**Finding a target minimum direct gap among films with (100) faces**

Which of 12 films with (100) faces has a minimum direct gap of 1.2 eV, within 0.1 eV? The minimum direct gap is calculated with r2SCAN in the unnamed code, one candidate at a time.

Earlier calculations give the following values of mean nearest-neighbour distance for the candidates.

```
candidate         crystal structure    film  mean nearest-neighbour distance (Å)
ZrHfO4(100)                    P2_1  15.3 Å                               2.0520
Ba2CdAs2(100)                Cmc2_1   9.1 Å                               2.8656
Na4MgTe2Cl2(100)             I4/mmm   8.8 Å                               2.7632
Al4GaP5(100)                   Imm2   7.8 Å                               2.3293
Zn4TeSe2S(100)                I-42m  11.4 Å                               2.3494
InTlS2(100)                  I4/mcm  15.5 Å                               2.6954
Sr2TiO4(100)                 I4/mmm   7.7 Å                               2.0768
Na3BiO4(100)                  I-42m  13.1 Å                               2.0899
CaZnBiF(100)                 P4/nmm   8.4 Å                               2.4538
Ag2HgSiTe4(100)               I-42m  15.7 Å                               2.6143
GaInSb2(100)                 Pmn2_1   6.7 Å                               2.6960
YTaO4(100)                     P2_1   5.1 Å                               1.9682
```

Earlier results for films with (100) faces show that those with a larger mean nearest-neighbour distance mostly have a smaller minimum direct gap. This guides the choice of the next candidate.

1. First calculated: YTaO4(100), giving 3.6 eV.
2. Since the value lies above the target, we take Ag2HgSiTe4(100), whose mean nearest-neighbour distance is larger at 2.6143 Å. Its result is 0.8 eV.
3. A straight line through the last two results puts the target at a mean nearest-neighbour distance of about 2.5220 Å. Of the crystals left, CaZnBiF(100) comes nearest, at 2.4538 Å, and gives 0.4 eV.
4. The calculation for CaZnBiF(100) moved away from the target. The mean nearest-neighbour distance does not decide everything, and the search continues from here. Since the value lies below the target, we take Al4GaP5(100), whose mean nearest-neighbour distance is smaller at 2.3293 Å. Its result is 1.8 eV.
5. Through the last two results a straight line suggests a mean nearest-neighbour distance near 2.3827 Å. Zn4TeSe2S(100), at 2.3494 Å, is the nearest of the remaining candidates and gives 1.1 eV.

That matches the target 1.2 eV within the tolerance, and the search ends after five runs.